**Matching a required minimum direct gap within crystals of three elements**

Candidates are taken from 11 crystals of three elements and calculated one by one with PySCF at the PBEsol+D3(BJ) level, until one has a minimum direct gap within 0.20 eV of 0.90 eV. Structure relaxation was carried out with PBEsol prior to the calculations reported here. Mean atomic mass is already known for each candidate:

```
candidate                   mean atomic mass (u)
InAgS2 (I-42d)                                72
CsPbBr3 (cubic perovskite)                   116
BaNaF3 (cubic perovskite)                     43
Si3PbC4 (P3m1)                                42
BaLiF3 (cubic perovskite)                     40
LaAlO3 (cubic perovskite)                     43
GaIn3P4 (P-43m)                               67
CaZn2P2 (P-3m1)                               47
GaAlN2 (P3m1)                                 31
MgZnO2 (P-6m2)                                30
KBaF3 (cubic perovskite)                      47
```

Earlier results for crystals of three elements show that those with a higher mean atomic mass mostly have a smaller minimum direct gap. This guides the choice of candidates.

1. Candidate 1: GaAlN2, result 2.80 eV.
2. Since the value is above the target, CaZn2P2 is chosen for its higher mean atomic mass (47 u). Result: 1.01 eV.

This crystal is the one that was looked for.